# A target transverse speed of sound among crystals of four elements

The aim is a crystal with a transverse speed of sound of 2.748 km/s, within 0.100 km/s, chosen from 10 crystals of four elements. Candidates are calculated one by one with MACE-MPA-0+D3(BJ) in MACE 0.3.16. From earlier calculations I already know the mean nearest-neighbour distance of each candidate:

| candidate | structure | mean nearest-neighbour distance (Å) |
|---|---|---|
| Y6TaNbO14 | C2/m | 2.104 |
| ZnCd2Te2S | P3m1 | 2.639 |
| La4C4S3O | Cm | 2.157 |
| Mg2Zn3CdO6 | Cm | 1.995 |
| MgSc2SiO6 | P-6m2 | 1.876 |
| Cd3Hg3Se5S | P3m1 | 2.640 |
| NaLiY2S4 | P1 | 2.667 |
| LuAlGa2O6 | Cm | 1.874 |
| MgZn2Be2O5 | Cm | 1.764 |
| NaLiIn2Se4 | I-4 | 2.586 |

Within crystals of four elements, earlier results point to a trend: the mean nearest-neighbour distance and the transverse speed of sound mostly move in opposite directions. I choose the next candidate with this in mind.

Starting with Y6TaNbO14, I get 3.908 km/s.

Since the value lies above the target, I choose a crystal with a larger mean nearest-neighbour distance. This is NaLiIn2Se4 (2.586 Å), which gives 1.529 km/s.

That is too low, so I turn to a crystal with a smaller mean nearest-neighbour distance: La4C4S3O, at 2.157 Å. It gives 2.072 km/s.

I was aiming for 2.748 km/s. By the guiding rule and what I have computed, the mean nearest-neighbour distance of the crystal I am after should lie between 2.104 Å and 2.157 Å. None of the remaining candidates sits in that interval, so I end the search. The closest was La4C4S3O, at 2.072 km/s.